Which of 10 crystals that contain niobium has a formation energy of -0.8701 eV/atom, within 0.1000 eV/atom? The formation energy is calculated for one candidate at a time. The calculations use PBEsol in VASP 6.6.1.

The table below shows the known mean atomic mass of each candidate.

| candidate | mean atomic mass (u) |
|---|---|
| RbLiTaNbO6 (R3m) | 46.2 |
| ScNbC2 (R-3m) | 40.5 |
| TiNb5CN5 (P4mm) | 49.5 |
| TiNb2VO8 (Cmm2) | 34.4 |
| Ta2NbB6 (R-3m) | 57.7 |
| Li2Nb4O11 (C2/m) | 33.0 |
| Nb3Co6NiW3 (Cm) | 95.6 |
| Nb2Au3 (I4/mmm) | 155.3 |
| NbP (P6_3/mmc) | 61.9 |
| TaNbSi4 (Amm2) | 64.4 |

For crystals that contain niobium, earlier results link two properties. When the mean atomic mass is higher, the formation energy is mostly higher. The search follows this trend.

1. Start with RbLiTaNbO6. The calculation gives -2.6254 eV/atom.
2. Too low. The next candidate needs a higher mean atomic mass. That is TaNbSi4, at 64.4 u. Its result is -0.4275 eV/atom.
3. The last two results define a straight line. That line meets the target at a mean atomic mass near 60.7 u. So NbP is next, at 61.9 u. It yields -0.5837 eV/atom.
4. The result is above the target. A crystal with a lower mean atomic mass is needed. TiNb5CN5 has a mean atomic mass of 49.5 u, and it gives -1.2433 eV/atom.
5. Draw a straight line through the last two results. It reaches the target near a mean atomic mass of 56.5 u. The closest remaining candidate is Ta2NbB6, with 57.7 u. Its result is -0.7356 eV/atom.

Consider where the search now stands. Judging by the results and the search rule, the wanted mean atomic mass lies between 49.5 u and 57.7 u. Every candidate still untried falls outside this interval. The best result so far is that of Ta2NbB6. It reached -0.7356 eV/atom. The search therefore closes without a match.